# Matching a required substitution energy within point defects in crystals that contain rhodium

Among 9 point defects in crystals that contain rhodium, we look for one whose substitution energy equals 0.674 eV within 0.100 eV. VASP 6.6.1 calculates the substitution energy at the PBEsol level for one candidate at a time.

For each candidate, the change in volume per atom is known from earlier calculations and appears in the following table.

| candidate | crystal structure | defect | change in volume (%) |
|---|---|---|---|
| BaRh2 | cubic Laves | Sr-doped, cell of 24 atoms | -0.44 |
| Rh3Pb2Se2 | R-3m | Te-doped, cell of 28 atoms | 1.14 |
| YRh3B | Pm-3m | Zr-doped, cell of 35 atoms | -0.60 |
| Al3NiPtRh | Amm2 | Ag-doped, cell of 24 atoms | 2.40 |
| MgRh2O4 | spinel | Sb-doped, cell of 28 atoms | 3.71 |
| ScRh3B | Pm-3m | Al-doped, cell of 35 atoms | 3.43 |
| BaRh2As2 | I4/mmm | P-doped, cell of 25 atoms | -0.72 |
| Ti2Rh | I4/mmm | Ta-doped, cell of 27 atoms | 0.56 |
| FeRh | CsCl type | Au-doped, cell of 32 atoms | 0.74 |

Among point defects in crystals that contain rhodium, those with a larger change in volume per atom mostly have a higher substitution energy, according to earlier results. We use this to choose the next candidate.

First, Sr-doped BaRh2 yields -0.339 eV.

The value undershoots, so we select Ta-doped Ti2Rh, whose change in volume per atom of 0.56 % is larger. This gives 0.430 eV.

Fitting a straight line to the last two points gives a change in volume per atom of roughly 0.88 %. Of the remaining crystals, Au-doped FeRh comes closest at 0.74 %. It yields 0.636 eV.

This crystal fits the target of 0.674 eV, and the search stops here.